**Screening crystals of three elements for a chosen effective hole mass**

Using PBE+D3(BJ) in CP2K 2026.2, we calculate the effective hole mass of 13 crystals of three elements one at a time until we find one that reaches 0.55 mₑ within 0.05 mₑ. The geometries entering these calculations come from a prior relaxation with PBE.

Earlier calculations provide the minimum direct gap for each of the candidates, and we collect these values in the table that follows.

```
candidate	structure	minimum direct gap (eV)
Mg6SeS5	P3m1	2.66
SrMg2Bi2	P-3m1	0.55
Cd6SeS5	P3m1	0.70
Al6GaAs7	R3m	1.21
MgCd4Se5	R3m	0.71
RbBiO2	R-3m	1.63
Al4Ga3As7	R3m	0.75
MgZn5O6	P31m	1.07
Sr3SiSe	P3m1	0.63
SrMg2Sb2	P-3m1	1.50
Si5PbN8	I-4	2.38
Mg3ZnO4	Pmmm	3.15
AlIn4P5	I-4	0.89
```

Since earlier results for crystals of three elements mostly pair a larger minimum direct gap with a larger effective hole mass, we can use the minimum direct gap to steer the search among these candidates. We start with Mg6SeS5, whose effective hole mass comes out as 0.72 mₑ. This is too high, so a crystal with a smaller minimum direct gap is chosen next: Si5PbN8, with a minimum direct gap of 2.38 eV. It gives 1.30 mₑ. Against the rule of thumb, the result for Si5PbN8 moved away from the target, so the minimum direct gap alone does not settle the matter. We proceed with the next step. As the last result is too high, we pick MgZn5O6, whose minimum direct gap of 1.07 eV is smaller, and find 0.56 mₑ. The search ends with MgZn5O6, whose value of 0.56 mₑ meets the target after three runs.